**A search for a wanted mean nearest-neighbour distance among crystals that contain tin**

We search 15 crystals that contain tin for one with a mean nearest-neighbour distance of 2.1597 Å. A deviation of up to 0.0500 Å is accepted. Each candidate is calculated in turn with PBE+D3 in CP2K.

For every candidate, the mean atomic mass is known beforehand. The following table gives it.

| candidate | structure | mean atomic mass (u) |
|---|---|---|
| GeSn2C | R3m | 80.52 |
| Ge5Sn3 | P3m1 | 89.91 |
| Ca4SnAs | I4mm | 58.99 |
| AgSn3 | Cu3Au type | 116.00 |
| Si2Ge3Sn2C | Pm | 65.44 |
| Ca2SnO4 | Pbam | 37.55 |
| SnO | P4/nmm | 67.35 |
| SnO2 | R32 | 50.24 |
| Rb2SnCl6 | Fm-3m | 55.82 |
| GeSn3C2 | Cm | 75.46 |
| Cu2SnPbTe4 | I-4 | 120.43 |
| GeSnO4 | C2 | 42.56 |
| LiAgSnSb2 | P-4m2 | 95.41 |
| Ge2Sn | C2/m | 87.99 |
| CuSn3O4 | Pmm2 | 60.46 |

For crystals that contain tin, earlier results link mean atomic mass and mean nearest-neighbour distance. When the mean atomic mass is higher, the mean nearest-neighbour distance is mostly larger as well. This guides the search.

Cu2SnPbTe4 is the first candidate. It gives a mean nearest-neighbour distance of 2.6900 Å.

Since the result is too high, the next candidate has a lower mean atomic mass. It is Ge5Sn3, whose mean atomic mass is 89.91 u. The calculation gives 2.5777 Å.

The value lies above the target. So the next candidate should have a lower mean atomic mass. We take Si2Ge3Sn2C, whose mean atomic mass is 65.44 u. The result is 2.2422 Å.

Drawing a straight line through the two latest results gives a mean atomic mass of about 59.42 u. The nearest candidate left is Ca4SnAs, with a mean atomic mass of 58.99 u. Its result is 3.0931 Å.

Ca4SnAs did not bring the value closer to the target. The rule of thumb fails in this case. So the mean atomic mass does not settle everything. We go on with the search. Since the result is too high, the next candidate has a lower mean atomic mass. It is Ca2SnO4, whose mean atomic mass is 37.55 u. The calculation gives 2.1848 Å.

This crystal meets the target within the tolerance. No further candidates are needed.